**Search among crystals of three elements for a target shear modulus**

Among 12 crystals of three elements, a shear modulus of 178 GPa, within 7 GPa, is sought. Each candidate is calculated in turn with PET-OMAD-S in UPET.

Values of the mean nearest-neighbour distance, taken from earlier calculations, are listed for all candidates.

\begin{tabular}{lrr}
\hline
candidate & structure & mean nearest-neighbour distance (Å) \\
\hline
Zn3TeS2 & I-4m2 & 2.3913 \\
AlWMo2 & P4\_2/mmc & 2.5294 \\
Zn2SeS & P-4m2 & 2.3587 \\
Hf4VC5 & R-3m & 2.2449 \\
WMo3N4 & P-3m1 & 2.1508 \\
Al2W3Mo3 & R32 & 2.5399 \\
Cu2AgSn2 & C2/m & 2.6419 \\
Mg8Si3Ge & Pm-3m & 2.7400 \\
Ca2MgS3 & P-3m1 & 2.7172 \\
Sr4Te3Se & Pm-3m & 3.2550 \\
Cu6AuPd & Fm-3m & 2.6033 \\
K3NaH4 & Pm-3m & 2.7231 \\
\hline
\end{tabular}

Within crystals of three elements, earlier results show mean nearest-neighbour distance and shear modulus mostly moving in opposite directions, a larger mean nearest-neighbour distance with a lower shear modulus. This guides the search. The first candidate is Ca2MgS3, with a shear modulus of 41 GPa. The result lies below the target, so Hf4VC5 is tried next, as its mean nearest-neighbour distance is smaller (2.2449 Å). It gives 177 GPa. This is within the tolerance, and the search stops at this crystal after two runs.